# Finding the right biaxial strain in the (11-20) plane for a chosen volume per atom in CoCuSbP (P3m1)

At which biaxial strain in the (11-20) plane does the volume per atom of CoCuSbP (P3m1) reach 15.77 Å³, within 0.02 Å³? Calculations with r2SCAN in the unnamed code can answer this. Runs were possible at a fixed set of settings only. These were -1, 0, +1 and +2 %.

We start at 0 %. The result is 15.61 Å³. The current value is too low. Here the physics helps, since stretching a crystal usually gives it more volume. The next setting is therefore +2 %. It gives 15.91 Å³. A linear estimate puts the target at roughly +1.1 %. We try +1 %, the nearest setting, and get 15.76 Å³. That meets the target of 15.77 Å³, so the search is over.